**Progress on matching a set minimum direct gap among crystals that contain tin**

We set out to find which of 11 crystals that contain tin has a minimum direct gap of 3.1 eV, within 0.1 eV, calculating the minimum direct gap with PBE0@PBE in GPAW 26.7.0 for one candidate at a time. All calculations start from structures that had previously been relaxed with rev-vdW-DF2. We started from the known mean atomic mass of all candidates, given in the table below.

| candidate | structure | mean atomic mass (u) |
|---|---|---|
| GeSnSeS | Pm | 76 |
| GeSnTeSe | Pm | 99 |
| Zn3SnS4 | Pm | 55 |
| ZrSnF6 | P2/c | 40 |
| SnBr2 | Pnma | 93 |
| Sn2SeS | Amm2 | 87 |
| GeSnS2 | Pmn2_1 | 64 |
| CaSnO2 | P4mm | 48 |
| ZnSnTe2 | R3m | 110 |
| Ge7SnSe6S2 | Pm | 73 |
| GeSnBi4Te8 | C2/m | 146 |

Since earlier work on crystals that contain tin found that a higher mean atomic mass usually accompanies a smaller minimum direct gap, the candidates were chosen with this in mind.

Our starting point was GeSnBi4Te8, for which the calculation gave 1.2 eV. As that fell short of the target, GeSnTeSe followed, a crystal with a lower mean atomic mass (99 u), and it gave 1.6 eV. With the value below the target, we moved to Ge7SnSe6S2, whose mean atomic mass of 73 u is lower, and found 1.8 eV. This is too low, so we turned next to a crystal with a lower mean atomic mass, namely CaSnO2, whose mean atomic mass is 48 u. It gave 3.1 eV. That matches the target of 3.1 eV, and the search was complete.